The question for InAlN2 (P-6m2) is at which pressure its lattice parameter a reaches 3.56 Å, within 0.01 Å. We answer it with PBE calculations in Quantum ESPRESSO. The available settings are 0, 4, 8 and 16 GPa, and any answer must come from this list.

The first run, at 0 GPa, gives 3.58 Å.

Our current value was too high. Physics helps here: pressure usually shortens the lattice parameters. That fixes the side of the next setting, 4 GPa, and the run there gave 3.56 Å.

That meets the target of 3.56 Å within the tolerance, which ends the search after two runs.